At which biaxial strain in its plane does BiSbSe3 (single layer) have a mean nearest-neighbour distance of 2.873 Å, within 0.001 Å? The calculations below, done with SevenNet-0 in SevenNet 0.13.0, answer this. The setup allows runs at 0, +1.2, +2.4 and +4.8 % and at no other settings.

Run one, at 0 %: 2.863 Å. The value so far is too low. Since stretching a crystal usually moves its atoms apart, the next run was +2.4 %, which gave 2.873 Å. This meets the target of 2.873 Å within the tolerance, and the search stops after two runs.